Finding a target minimum direct gap among crystals that contain germanium

Which of 13 crystals that contain germanium has a minimum direct gap of 1.006 eV, within 0.080 eV? The minimum direct gap is calculated with PBEsol in GPAW 26.7.0, one candidate at a time. The mean nearest-neighbour distance of each candidate is known from earlier calculations, as listed below.

```
candidate            mean nearest-neighbour distance (Å)
SiGe2 (I-4m2)                                      2.417
TaAlGe2O6 (Fm-3m)                                  2.046
GeSnO4 (F-43m)                                     1.768
Si6GeC5 (P31m)                                     1.939
OsGe (P2_13)                                       2.439
SiGeSnPbO8 (P2)                                    1.888
Ag2GePbSe4 (I-4)                                   2.519
Hf2GeO6 (P-3m1)                                    2.101
Si7Ge (P-43m)                                      2.364
Si11Ge5 (Pm)                                       2.373
CsTlGe2Cl6 (P4/mmm)                                2.783
ZrGeO4 (I-4m2)                                     1.933
Si4Ge5Sn (Imm2)                                    2.422
```

The choice is guided by earlier results for crystals that contain germanium: where the mean nearest-neighbour distance is larger, the minimum direct gap is mostly smaller.

For GeSnO4, the first candidate, the minimum direct gap is 1.949 eV.

Since the result exceeds the target, Hf2GeO6 follows, with a larger mean nearest-neighbour distance of 2.101 Å, and yields 2.237 eV.

This time the rule fails: Hf2GeO6 moves away from the target, so more than mean nearest-neighbour distance is at play. The search proceeds. Since the result exceeds the target, Ag2GePbSe4 follows, with a larger mean nearest-neighbour distance of 2.519 Å, and yields 0.961 eV.

This crystal is the one sought, matching 1.006 eV. The search ends after three runs.